This search looks for a crystal among 13 indium-doped crystals whose substitution energy comes to 3.3 eV, to within 0.2 eV. Each is calculated in turn with PBEsol in GPAW 26.7.0. Earlier calculations supply change in volume per atom for all candidates, listed below.

| candidate | crystal structure | defect | change in volume (%) |
|---|---|---|---|
| SiC3 | P3m1 | In-doped, cell of 36 atoms | 2.7 |
| TiSiC2 | P6_3mc | In-doped, cell of 32 atoms | 2.5 |
| SnGeSiC | R3m | In-doped, cell of 28 atoms | 1.8 |
| Ge3SnSe8 | P-4 | In-doped, cell of 24 atoms | -1.6 |
| Al2AsP | P3m1 | In-doped, cell of 36 atoms | 1.1 |
| Si3Ge | P-6m2 | In-doped, cell of 32 atoms | 1.6 |
| ZnCdGe2P4 | I-4 | In-doped, cell of 32 atoms | 1.1 |
| Si5SnC6 | Cm | In-doped, cell of 36 atoms | 2.4 |
| Al5CuW2 | P4/mmm | In-doped, cell of 32 atoms | 1.3 |
| SiC | zinc blende | In-doped, cell of 32 atoms | 2.9 |
| SrZn2P2 | P-3m1 | In-doped, cell of 30 atoms | 1.9 |
| AlGa5As6 | P3m1 | In-doped, cell of 48 atoms | 0.9 |
| TlMo3Se3 | P6_3/m | In-doped, cell of 28 atoms | -0.7 |

Earlier results on indium-doped crystals show a trend: where change in volume per atom is larger, substitution energy is mostly higher. Candidates are chosen with this in mind. Starting point In-doped TlMo3Se3, result 0.3 eV. The result is below target, so In-doped Si3Ge, with a larger change in volume per atom of 1.6 %, is next. It gives 1.0 eV. Result too low. Next candidate In-doped SiC, change in volume per atom 2.9 %, larger than before. Result 4.1 eV. The result is above target, so In-doped Si5SnC6, with a smaller change in volume per atom of 2.4 %, is next. It gives 3.2 eV. Target met. This crystal ends the search after four runs.